The aim is to find, among 8 crystals that contain aluminium, one with a band gap of 0.490 eV, within 0.090 eV. We calculate the band gap for one candidate at a time with PBE in GPAW. The mean nearest-neighbour distance of every candidate is already known from earlier calculations:

```
candidate    structure  mean nearest-neighbour distance (Å)
Al3PN2          Cmc2_1                                 2.00
AlGaCu2O4        P-3m1                                 1.91
Al7Ga2As6P3         Cm                                 2.43
Al3BAs4          P-4m2                                 2.37
TaAlFe2        Heusler                                 2.56
GaAlP2            Pmm2                                 2.39
YAlO3             Pnma                                 1.99
AlCuAu2          I-4m2                                 2.73
```

The choice is guided by earlier results for crystals that contain aluminium, where the band gap is mostly smaller when the mean nearest-neighbour distance is larger. First up is GaAlP2. Its band gap comes out at 1.646 eV. The result is above the target, so the next candidate should have a larger mean nearest-neighbour distance. TaAlFe2, with 2.56 Å, comes out at 0.270 eV. The result is below the target, so the next candidate should have a smaller mean nearest-neighbour distance. Al7Ga2As6P3, with 2.43 Å, comes out at 1.469 eV. After three runs, the search ends without a match. Going by the results so far and the rule behind the search, the crystal we want should have a mean nearest-neighbour distance between 2.43 Å and 2.56 Å, but none of the untried candidates falls in that range. The nearest result was TaAlFe2's, at 0.270 eV.